The question is which of 11 crystals that contain arsenic has a volume per atom within 0.20 Å³ of 21.41 Å³. Calculations with r2SCAN in the unnamed code are made for one candidate after another.

The mean atomic mass of each candidate is already known and listed below.

| candidate | structure | mean atomic mass (u) |
|---|---|---|
| Ga3In3Sb2As2P2 | Pmn2_1 | 84.1 |
| BeCdSi2As4 | I-4 | 59.7 |
| NaLiSn4As4 | P2/m | 80.4 |
| AlGaAsP | Cm | 50.7 |
| Al4SbAs2P | P3m1 | 51.3 |
| Ga6SbAs2P3 | Pm | 65.2 |
| In3As2N | Cmc2_1 | 84.7 |
| MgZnGe2As4 | I-4 | 66.8 |
| AlCuSnAs2 | Pmmm | 71.8 |
| Al2In2BiAs3 | Pm | 89.7 |
| KAg2AsO4 | I-42m | 49.2 |

Within crystals that contain arsenic, earlier results show a trend. Those whose mean atomic mass is higher mostly have a volume per atom that is larger. This trend guides which candidate is taken next.

The first candidate, Al2In2BiAs3, gives 27.72 Å³.

Since the result lies above the target, a crystal with a lower mean atomic mass is taken next: BeCdSi2As4, at 59.7 u, which gives 21.37 Å³.

The result meets the target of 21.41 Å³ within the tolerance. This crystal is the one sought, and the search ends after two runs.